Here is how I found the strain along [110] under uniaxial stress at which AlSb (zinc blende) has a density of 4.156 g/cm³, to within 0.005 g/cm³. All runs were done with MACE-MPA-0 in MACE. Bear in mind that the calculations can be set up at -3, -1.5, 0, +1.5 and +3 % and at no other settings.

The first run, at +1.5 %, gave 4.103 g/cm³. Since the value was too low and stretching a crystal usually lowers its density, the sensible next step was 0 %. It gave 4.128 g/cm³.

The last two runs, joined by a straight line, point to about -1.7 %. I ran the nearest setting available, -1.5 %, which came out at 4.155 g/cm³. Since this lies within the tolerance, the search was complete after three runs.

The runs I mentioned are gathered in the following table, in the same order as I ran them.

| strain (%) | density (g/cm³) |
|---|---|
| 1.5 | 4.103 |
| 0 | 4.128 |
| -1.5 | 4.155 |